Which of 9 crystals that contain niobium has a formation energy of −3.15 eV/atom, within a tolerance of 0.09 eV/atom? To answer this, the formation energy is computed for each candidate in turn with PBEsol in GPAW. Earlier calculations provide the mean nearest-neighbour distance of each candidate, as listed in the following table.

```
candidate,mean nearest-neighbour distance (Å)
NbTe4 (P4/mcc),2.862
TiNbAlC (P-3m1),2.313
NbCo2 (cubic Laves),2.487
NbW (P4/nmm),2.763
ZrHf3Nb2N6 (P-3m1),2.227
Nb3Si4As2 (C222),2.567
BaNbCrPbO6 (F-43m),2.148
YNbO4 (I-4m2),2.003
TaNbGe2BiSb (Imm2),2.757
```

For crystals that contain niobium, the mean nearest-neighbour distance and the formation energy have been found to rise together in most cases, which informs the selection of the next candidate.

The initial candidate, ZrHf3Nb2N6, gives a value of −1.68 eV/atom.

This result is too high, so a crystal with a smaller mean nearest-neighbour distance is taken next: YNbO4, whose mean nearest-neighbour distance is 2.003 Å. It gives −3.16 eV/atom.

With −3.16 eV/atom, YNbO4 satisfies the target of −3.15 eV/atom, after two runs.